We search for the thickness of a film with (11-20) faces that brings the mean nearest-neighbour distance of BN (wurtzite) to 1.462 Å within 0.002 Å, using PBEsol in Quantum ESPRESSO. The available runs cover 3.8, 5.1, 6.4 and 7.6 Å and no settings in between.

We start at 7.6 Å and obtain 1.495 Å. The search opens at the extreme end of the range, and the result there is too high. That leaves settings on one side only. We run 5.1 Å next and obtain 1.463 Å. That result meets the tolerance, and the search ends after two runs.